The question for TaGe2 (P6_222) is at which share of Ta replaced by Nb its formation energy reaches −0.21 eV/atom, within 0.01 eV/atom. I am answering it with PBE calculations in the unnamed code. My runs are restricted to 0, 33.3, 66.7 and 100 %.

I started at 33.3 %, which gives −0.26 eV/atom. The result lies below the target. To find out which way to go, I added a run at 0 %, with a result of −0.22 eV/atom. This result lies within the tolerance, and I ended the search at this point.